**Dependence of the mean nearest-neighbour distance of Ti6AlSiC4 (P-6m2) on the biaxial strain in the (0001) plane**

Calculations with PBEsol, performed in the unnamed code, are used to find the biaxial strain in the (0001) plane at which Ti6AlSiC4 (P-6m2) has a mean nearest-neighbour distance of 2.2200 Å, allowing a deviation of 0.0010 Å. Calculations are available only at the settings 0, +1, +2 and +3 %.

The initial run is made at 0 % and gives 2.2014 Å.

It is established that stretching a crystal usually moves its atoms apart. Since the value so far is too low, the search moved to +2 %, where the calculation gave 2.2195 Å. The result falls within the tolerance, which ends the search after two runs.